Locating the biaxial strain in the (001) plane at which NiPd2RuGe2 (P-4m2) reaches a set density

We search for the biaxial strain in the (001) plane that brings the density of NiPd2RuGe2 (P-4m2) to 10.10 g/cm³, allowing 0.01 g/cm³, using PBEsol in the unnamed code. Calculations can be done at -0.5, 0, +0.5 and +1 % only, which sets the resolution of the answer.

We start at -0.5 % and obtain 10.20 g/cm³. The value so far is too high. Since stretching a crystal usually lowers its density, the next run moves to +0.5 %. It gives 10.11 g/cm³. With this, the target is met and the search is complete.